# Volume per atom of ZrSnSe4 (P2/m) as a function of biaxial strain in the (100) plane

I ran PBE+D3(BJ) in GPAW 26.7.0 to find the biaxial strain in the (100) plane at which ZrSnSe4 (P2/m) reaches a volume per atom of 24.3 Å³. The tolerance was 0.1 Å³. The settings available to me are -3, -1.5, 0, +1.5 and +3 %, and nothing in between.

Starting at 0 %, I got 25.1 Å³. The current value is too high. The relevant fact here is that stretching a crystal usually gives it more volume. Following it, the next setting is -1.5 %. That run gives 24.7 Å³. Drawing a straight line through the last two points puts the target near -3.0 %. The nearest setting I can use is -3 %. It gives 24.3 Å³. This one is within the tolerance. The search is finished.

I have put every run in the table below, in order.

| strain (%) | volume per atom (Å³) |
|---|---|
| 0 | 25.1 |
| -1.5 | 24.7 |
| -3 | 24.3 |